Finding the strain along [111] under uniaxial stress that gives C (diamond) a chosen transverse strain

We want to find the strain along [111] under uniaxial stress at which C (diamond) has a transverse strain of -0.034 %, give or take 0.007 %. To do so, we run calculations with AIREBO in LAMMPS. The calculations can only be carried out at a fixed set of settings, namely -2.4, -1.2, +1.2 and +2.4 %.

A first calculation at +2.4 % yields 0.088 %. The first run already used a setting at one end of the available range, and its result came out too high. That leaves only settings on one side to try, so the next run uses +1.2 %. It gives 0.044 %. The last two points, joined by a straight line, suggest about -0.9 %. So the next run is at -1.2 %, the nearest setting, with a result of -0.038 %. This is close enough to the target of -0.034 %, so the search stops after three runs.